Among 10 crystals that contain rubidium, a crystal with a minimum direct gap of 8.60 eV, within 0.20 eV, is sought. The candidates are calculated individually with rSCAN in GPAW 26.7.0.

The mean atomic mass of each candidate is already known and is listed below.

\begin{tabular}{lr}
\hline
candidate & mean atomic mass (u) \\
\hline
RbZnF3 (cubic perovskite) & 41.6 \\
Rb2Te (antifluorite) & 99.5 \\
RbLiSe (P4/nmm) & 57.1 \\
RbCaF3 (cubic perovskite) & 36.5 \\
RbBr (CsCl type) & 82.7 \\
RbCdF3 (cubic perovskite) & 51.0 \\
Rb2S (antifluorite) & 67.7 \\
RbI (rock salt) & 106.2 \\
RbMgF3 (cubic perovskite) & 33.4 \\
RbF (rock salt) & 52.2 \\
\hline
\end{tabular}

In earlier results for crystals that contain rubidium, the mean atomic mass and the minimum direct gap mostly move in opposite directions, so that a higher mean atomic mass tends to accompany a smaller minimum direct gap. This informs the choice of candidate. Calculation begins with RbLiSe, which gives 2.96 eV. Being too low, the last result points to a lower mean atomic mass. RbMgF3, with 33.4 u, is calculated next and gives 8.49 eV. Since the value is sufficiently close to the target of 8.60 eV, this is the crystal that was being looked for. The search required two runs.